Using r2SCAN+D3(BJ)-ATM in the unnamed plane-wave code, we calculate the density of states near the Fermi level of one candidate after another from 9 films with (110) faces until one comes within 0.02 states/eV per atom of 0.62 states/eV per atom.

The table below lists the mean nearest-neighbour distance of each candidate, taken from earlier calculations.

```
candidate,crystal structure,film,mean nearest-neighbour distance (Å)
PdPt2(110),I4/mmm,5.9 Å,2.7218
ZrTiC2(110),P4/mmm,20.5 Å,2.2214
VO2(110),P4_2/mnm,6.4 Å,1.8027
IrO2(110),Pa-3,6.9 Å,1.9303
Sc5As4Se(110),I4/m,6.0 Å,2.6062
Mo(110),bcc,19.9 Å,2.6871
HfTaNbC3(110),I4mm,9.0 Å,2.1601
TiAl2Ag(110),P4/mmm,10.2 Å,2.7648
TiWSi2Ge2(110),F222,4.1 Å,2.4631
```

Since earlier results for films with (110) faces show the density of states near the Fermi level mostly to be higher when the mean nearest-neighbour distance is larger, the candidates are chosen with this in mind.

We start with ZrTiC2(110). Its density of states near the Fermi level is 0.12 states/eV per atom. The result is below the target. We therefore move to a larger mean nearest-neighbour distance and take Sc5As4Se(110) (2.6062 Å), which gives 0.39 states/eV per atom. That is too low, so the next candidate is a crystal with a larger mean nearest-neighbour distance: TiAl2Ag(110), whose mean nearest-neighbour distance is 2.7648 Å. It gives 0.60 states/eV per atom. So TiAl2Ag(110) is the crystal sought, with a value of 0.60 states/eV per atom against 0.62 states/eV per atom, found after three runs in all.